# Finding a crystal with a target minimum direct gap among crystals of space group Cmcm

The aim is to find which of 12 crystals of space group Cmcm has a minimum direct gap of 6.7 eV within 0.2 eV. Calculations with PBEsol in Quantum ESPRESSO treat the candidates one after the other. We list the formation energy of all candidates, taken from earlier calculations, in the table below.

```
candidate,formation energy (eV/atom)
CaSO4,-2.3287
CdAl2O4,-2.4234
Li4GeO4,-2.0501
Li2AuCl3,-1.2349
NaCuO2,-1.0331
AgAuS,0.0576
CsCuSe2,-0.5401
ScVO4,-2.9538
CsLiO,-1.3677
RbAuO2,-0.8363
NaMgF3,-3.2087
SiO2,-2.8554
```

The choice of candidates follows a trend seen in earlier results for crystals of space group Cmcm. In these, a higher formation energy usually comes with a smaller minimum direct gap.

Our first calculation, for NaCuO2, gives 0.9 eV.

This is too low, so we turn to a crystal with a lower formation energy: ScVO4, with a formation energy of -2.9538 eV/atom, gives 3.0 eV.

The value falls short of the target. We therefore choose NaMgF3, whose formation energy is lower at -3.2087 eV/atom, and obtain 6.7 eV.

This makes it the crystal sought, and the search stops here.